Using VASP with PBE, several runs were made to find the pressure at which BaTiO3 (Amm2) has a band gap of 1.99 eV, allowing a difference of 0.02 eV. Calculations can only be carried out at the following settings: 0, 3, 6 and 9 GPa.

At 3 GPa, the first calculation gives 2.19 eV. The value is above the target. Since a single run does not show the direction, a second run at 0 GPa is needed, and it gives 2.34 eV. A straight line through the last two runs reaches the target at about 7.0 GPa. The nearest setting available is 6 GPa, which gives 2.08 eV. Drawing a straight line through the last two results puts the target at about 8.1 GPa. The closest available setting is 9 GPa, and there the value is 2.00 eV. This is within the tolerance of the target, so the search ends here.